We searched 12 crystals of space group R-3m that contain carbon for one with an electron–phonon coupling constant of 0.75, within 0.01, calculating the electron–phonon coupling constant of each candidate in turn with PBEsol in the unnamed plane-wave code.

Earlier calculations had given the Drude plasma energy for every candidate. The values were as follows.

| candidate | Drude plasma energy (eV) |
|---|---|
| Zr3C2 | 3.01 |
| Zr2CN | 6.47 |
| Ti3C2 | 3.15 |
| ZrNbC2 | 5.55 |
| Hf2BC | 5.66 |
| V2AlC | 3.81 |
| V2GaC | 4.05 |
| TaNbC2 | 7.22 |
| Y2C | 2.61 |
| TaSiC2 | 5.82 |
| HfTiC2 | 3.56 |
| TiTaC2 | 6.20 |

Earlier results for crystals of space group R-3m that contain carbon showed that those with a higher Drude plasma energy mostly had a larger electron–phonon coupling constant, and this guided the choice of candidates. Hf2BC was taken first, and its electron–phonon coupling constant came out at 0.32. That was too low, so a crystal with a higher Drude plasma energy came next: TaNbC2, whose Drude plasma energy was 7.22 eV. It gave 0.76. With this result close enough to 0.75, the search among the crystals was complete.